We look for the number of layers at which AlSe (C2/m) has a band gap of 1.69 eV. A deviation of up to 0.02 eV is accepted. The calculations use r2SCAN+D3(BJ) in GPAW. Runs can be carried out at 1, 2, 3 and 5 layers and at no other settings.

The search starts at 2 layers. The result is 1.79 eV.

The first value lies above the target. One run cannot tell which way to move. A second run at 1 layer gives 1.96 eV.

The last step went in the wrong direction. A run on the other side, at 3 layers, gives 1.70 eV.

The result lies within the tolerance. The search took three runs in total.